Locating a crystal of specified transverse speed of sound among crystals of space group Cmmm

Candidates are drawn from 11 crystals of space group Cmmm, and for each in turn the transverse speed of sound is calculated with r2SCAN in the unnamed plane-wave code. The aim is a value of 0.757 km/s, within 0.100 km/s.

Earlier calculations give the volume per atom of every candidate, as set out in the following table.

```
candidate    volume per atom (Å³)
LuWO4                        12.5
Co2IrSn3                     17.7
HfGeO4                       11.0
In3Pb                        27.6
ZrW                          18.5
SiGeO4                        8.5
ZnCdO2                       14.5
WMoSi4                       13.4
ZrGeO4                       11.1
TiGeO4                        9.9
Al6CoRh2Ru3                  13.0
```

For crystals of space group Cmmm, earlier calculations indicate that the transverse speed of sound is mostly lower where the volume per atom is larger. The selection of candidates follows this trend.

ZnCdO2 is taken first. Its transverse speed of sound is 1.836 km/s.

The result exceeds the target. The next candidate is therefore ZrW, whose volume per atom is larger at 18.5 Å³, and it yields 1.961 km/s.

The result for ZrW moved away from the target, against the rule of thumb, so the volume per atom evidently does not decide the matter alone. With the result above the target, In3Pb follows, having a volume per atom of 27.6 Å³, which is larger. Its result is 0.777 km/s.

The result falls within the tolerance of the target, so this is the crystal being sought.